On the biaxial strain in the (110) plane required for a given volume per atom of K2SnBr6 (Fm-3m)

For K2SnBr6 (Fm-3m), the biaxial strain in the (110) plane is sought at which the volume per atom comes to 36.14 Å³, within 0.03 Å³. Each run is a calculation with RPBE in SIESTA 5.4.2. The set of settings at which calculations were possible is limited to -1.5, -1, -0.5 and 0 %.

The first calculation, at 0 %, gives 36.73 Å³. The search has so far produced a value that is too high. As stretching a crystal usually gives it more volume, the next run is made at −0.5 %, which returns 36.53 Å³.

A linear estimate from the last two runs places the target near −1.48 %. The closest setting that can be used is −1.5 %, and there the value is 36.13 Å³. Since this agrees with the target of 36.14 Å³ to within the tolerance, the search concludes after three runs.